We want to find the pressure at which In4SeS5 (C2) has a lattice parameter c of 7.067 Å, to within 0.007 Å. The calculations are done with PBE in VASP 6.6.1. In this protocol, the allowed settings are fixed to 0, 1, 2 and 4 GPa. Intermediate settings cannot be run.

The starting point is 0 GPa, with a result of 7.219 Å.

Known from physics: pressure usually shortens the lattice parameters. With the current value too high, the search moves to 1 GPa and obtains 7.178 Å.

A straight line through the two latest points gives about 3.7 GPa. We run the nearest available setting, 4 GPa, and get 7.071 Å.

The result is within the tolerance, which completes the search. In total we made three runs.